## Searching crystals that contain titanium for a target band gap

Which of these 10 crystals that contain titanium has a band gap of 1.8 eV, to within 0.1 eV? We find out by calculating candidates one after another with WC in FLEUR MaX-R8.1. The crystal structures had been relaxed beforehand with PBE. We already have the mean atomic mass for all candidates, as shown in the table.

```
candidate           structure  mean atomic mass (u)
Ti2Mo2CN3                P3m1                  42.7
ZrTiO4                  I-4m2                  33.8
Ti2VWO8                  Pmmm                  38.2
TiGeO4                  F-43m                  30.7
Ti3SiC2              P6_3/mmc                  32.6
Ti2PdPtSiGe              Pmm2                  83.0
Ca2TiSnO6              P4/mmm                  34.3
Ca2ZrTiO6                I4/m                  31.5
CaTiO3       cubic perovskite                  27.2
Hf2TiNb2N5               I4mm                  66.1
```

The choice is guided by earlier results for crystals that contain titanium, where a higher mean atomic mass usually came with a smaller band gap.

1. We start with Ti2VWO8. Its band gap is 0.0 eV.
2. The result is below target, so a lower mean atomic mass is called for. CaTiO3 has 27.2 u and comes out at 1.8 eV.

This crystal fits the requirement, which wraps up the search after two runs.